rSCAN calculations in GPAW, one candidate at a time, are used to find which of 10 films that contain phosphorus reaches an electron affinity of 3.802 eV within 0.020 eV. Geometries come from an earlier relaxation with PBEsol.

Each candidate's band gap, taken from earlier calculations, is listed in the table.

```
candidate         crystal structure    film  band gap (eV)
AlGaInP3(11-20)                P3m1   7.9 Å            1.6
Al2GaAsP2(010)                 Imm2  17.6 Å            1.3
Al4AsP3(010)                     Cm   7.8 Å            1.6
BP(10-10)                  wurtzite   8.3 Å            0.9
AlGa2AsP2(11-20)               P3m1   7.8 Å            1.5
GaP(110)                zinc blende  11.6 Å            1.4
Ga4Sb2AsP(010)                   Cm   6.2 Å            0.3
AlP(110)                zinc blende   7.7 Å            1.7
GaInP2(11-20)                   R3m   8.0 Å            1.6
GaAlP2(100)                  Pmn2_1   3.8 Å            2.4
```

Earlier results for films that contain phosphorus show that a larger band gap mostly goes with a smaller electron affinity, which guides the choice.

We start with BP(10-10), whose electron affinity comes out as 4.485 eV. Since the value lies above the target, we turn to GaAlP2(100), whose band gap is larger at 2.4 eV. It gives 3.809 eV. This is the crystal sought, found after two runs.